The volume per atom of Rb2SnBr6 (Fm-3m) is to be brought to 28.59 Å³, within 0.20 Å³, by choosing the share of Br replaced by Cl. Each run is a PBEsol calculation in VASP 6.6.1. The runs are restricted to 0, 33.3, 66.7, 83.3 and 100 %, and no other settings are available.

Run 1 at 66.7 %: 30.23 Å³. Since the result exceeds the target and one run gives no direction, we next try 33.3 % and obtain 31.84 Å³. Since the last step went the wrong way, 83.3 %, on the opposite side, is tried next, giving 29.45 Å³. Since the last step did not go far enough, 100 % is tried next, giving 28.53 Å³. The result agrees with the target of 28.59 Å³ within the tolerance, so no further runs are needed.